Using the unnamed code with r2SCAN, candidates among 11 films with (010) faces are calculated one by one until one has a minimum direct gap of 1.748 eV, within 0.100 eV. Each candidate already has a calculated mean nearest-neighbour distance. These are:

| candidate | crystal structure | film | mean nearest-neighbour distance (Å) |
|---|---|---|---|
| SiGeO4(010) | P2_1/c | 4.4 Å | 1.73 |
| Sc2InN3(010) | Immm | 9.2 Å | 2.22 |
| RuPSe(010) | P2_1/c | 5.9 Å | 2.31 |
| Ga4CdBi4S(010) | R3m | 8.9 Å | 2.62 |
| SnPb4Te2S3(010) | I4mm | 12.5 Å | 2.82 |
| AlIn4Sb5(010) | Cm | 9.1 Å | 2.76 |
| AlGa3As2P2(010) | Cm | 9.8 Å | 2.37 |
| TiZnO3(010) | Pna2_1 | 5.1 Å | 1.85 |
| MgHgS2(010) | Cm | 8.2 Å | 2.42 |
| Sr2ZnBiP(010) | P2_1/m | 8.9 Å | 2.59 |
| MgZn3O4(010) | Cm | 4.9 Å | 1.89 |

Among films with (010) faces, a larger mean nearest-neighbour distance mostly goes with a smaller minimum direct gap, according to earlier results. The choice follows this. For SiGeO4(010), taken first, the minimum direct gap is 3.971 eV. The result is above target. Next comes AlGa3As2P2(010), whose mean nearest-neighbour distance is larger at 2.37 Å, and it gives 1.572 eV. A straight line through the last two results puts the target at a mean nearest-neighbour distance of about 2.32 Å. Nearest among those left is RuPSe(010) (2.31 Å), which gives 0.422 eV. For RuPSe(010) the value went the wrong way. The mean nearest-neighbour distance alone does not decide the outcome. To bring the value up, TiZnO3(010) is chosen (mean nearest-neighbour distance 1.85 Å, smaller). Result: 3.417 eV. Linear estimate: target at a mean nearest-neighbour distance near 2.11 Å. Of the remaining candidates, Sc2InN3(010) at 2.22 Å comes closest. Result: 1.782 eV. This is the crystal that was looked for, so the search stops here.